To find the pressure giving La2RuBiO6 (R3) a volume per atom of 13.731 Å³ (tolerance 0.040 Å³), a series of PET-OMat-S calculations was carried out in UPET 0.3.1. Calculations are available only at 2.5, 5, 7.5 and 10 GPa.

Starting at 7.5 GPa, the result is 13.960 Å³.

At this stage the result is too high. It is known that pressure lowers the volume per atom, so the search moved to 10 GPa, which gave 13.735 Å³.

As this is within the tolerance around the target, the search ends.